Target: a maximum atomic spin moment of 2.09 μB, within 0.10 μB, among 12 crystals of space group P-6m2. Each candidate is calculated in turn with PBEsol in GPAW.

Earlier calculations give the following values of density of states near the Fermi level for the candidates.

```
candidate   DOS within 0.2 eV of the Fermi level (states/eV per atom)
FeCo2                                                             1.6
Ru4GeSn                                                           1.4
ScCrInC                                                           0.8
Mn2Co2SiGe                                                        0.8
GaCo2Pt2Ge                                                        1.0
Cr3Te2Se                                                          0.5
Cr4AlPbC2                                                         1.0
Co3Pd                                                             1.0
InCo3NiCu3                                                        1.0
GaIn2FeTe6                                                        0.6
MnZnTe2                                                           0.4
Mn6GePb                                                           1.1
```

Earlier results for crystals of space group P-6m2 show that those with a higher density of states near the Fermi level mostly have a smaller maximum atomic spin moment. This was used to guide the choice. First candidate: FeCo2. Result: 1.58 μB. Too low. Next comes Mn6GePb, whose density of states near the Fermi level is lower (1.1 states/eV per atom). Result: 1.64 μB. The value lies below the target. A lower density of states near the Fermi level is therefore sought, and GaCo2Pt2Ge, at 1.0 states/eV per atom, gives 1.16 μB. The result for GaCo2Pt2Ge moved away from the target, against the rule of thumb. So the density of states near the Fermi level is not all that counts. The search continues. To bring the result up, GaIn2FeTe6 is calculated next, with a lower density of states near the Fermi level of 0.6 states/eV per atom. It gives 2.13 μB. With 2.13 μB, GaIn2FeTe6 meets the target. This took four runs.